### Search among crystals of space group P4/mmm that contain ruthenium for a given shear modulus

Candidates are 10 crystals of space group P4/mmm that contain ruthenium. Want shear modulus at 87 GPa, within 2 GPa. PBE in the unnamed code, one at a time. Earlier calculations give the formation energy of each candidate. They are listed below.

| candidate | formation energy (eV/atom) |
|---|---|
| Al8CoCuRu2 | -0.40 |
| Ba2TiRuO6 | -2.43 |
| Ti2MnRu | -0.52 |
| TaNbRu2 | -0.28 |
| K2RuMoO6 | -1.64 |
| Al2NiRu | -0.69 |
| CoRuSi4 | -0.36 |
| TaAlRu2 | -0.66 |
| Fe2NiRu | 0.14 |
| NbRuPb2O6 | -1.54 |

For crystals of space group P4/mmm that contain ruthenium, a higher formation energy mostly goes with a lower shear modulus. That is from earlier results. We use it to pick the next candidate.

Run 1 is Al2NiRu. Its shear modulus comes out at 101 GPa.

Too high. Next comes TaNbRu2, whose formation energy is higher at -0.28 eV/atom. Its result is 82 GPa.

Linear estimate for formation energy: -0.39 eV/atom. Al8CoCuRu2 is closest among those left, with -0.40 eV/atom. Value 68 GPa.

Al8CoCuRu2 breaks the trend. Cannot rely on formation energy alone. Search goes on. Under target, so lower formation energy next. Candidate TaAlRu2, formation energy -0.66 eV/atom. Result: 120 GPa.

Linear estimate: formation energy near -0.49 eV/atom. Nearest remaining candidate is Ti2MnRu, at -0.52 eV/atom. Got 86 GPa.

This crystal is the one we wanted. Search done after five runs.